This entry searches 8 crystals that contain gallium for one with an effective electron mass of 0.443 mₑ, within 0.008 mₑ. Candidates are calculated one by one with PBE in CP2K. Relaxation of the structures was done earlier, with PBEsol. The minimum direct gap of each candidate is known from earlier calculations. The table lists them.

<table>
<tr><th>candidate</th><th>structure</th><th>minimum direct gap (eV)</th></tr>
<tr><td>LiGaSeS</td><td>I2_12_12_1</td><td>2.496</td></tr>
<tr><td>Al2Ga3InN6</td><td>P3m1</td><td>1.093</td></tr>
<tr><td>SrGa2O4</td><td>Cc</td><td>2.977</td></tr>
<tr><td>Al6GaSb7</td><td>I-4m2</td><td>0.986</td></tr>
<tr><td>AlGaSbP</td><td>Pm</td><td>0.524</td></tr>
<tr><td>Lu4ScAl2GaO12</td><td>R3</td><td>3.808</td></tr>
<tr><td>YGa3N4</td><td>Amm2</td><td>1.455</td></tr>
<tr><td>Al2Ga2GeO8</td><td>Cm</td><td>2.977</td></tr>
</table>

The choice follows a trend seen in earlier results for crystals that contain gallium. There, a larger minimum direct gap mostly means a larger effective electron mass.

1. Run 1 is Al2Ga3InN6. Its effective electron mass comes out as 0.204 mₑ.
2. The result is below the target. Lu4ScAl2GaO12 has a larger minimum direct gap (3.808 eV) and is tried next. It gives 0.446 mₑ.

That matches 0.443 mₑ. Search done after two runs.